Which biaxial strain in the (0001) plane gives WSeS (P-3m1) the required in-plane stress

PBE+D3(BJ) calculations in VASP locate the biaxial strain in the (0001) plane that gives WSeS (P-3m1) an in-plane stress of 5.54 GPa, within 0.60 GPa. The available runs cover -2.4, -1.2, +1.2 and +2.4 % and no settings in between.

Starting at -1.2 %, the result is -3.34 GPa. The current result is too low, and more stretching needs more tensile stress. The search therefore tries +1.2 % next and obtains 3.05 GPa.

A straight line through the last two runs reaches the target at about +2.1 %. The nearest available setting is +2.4 %, which gives 5.83 GPa. The run at +2.4 % returns 5.83 GPa, which meets the target of 5.54 GPa. We stop after three runs.

The following table collects all runs from this study in the order they were carried out.

```
strain (%)  in-plane stress (GPa)
-1.2                        -3.34
1.2                          3.05
2.4                          5.83
```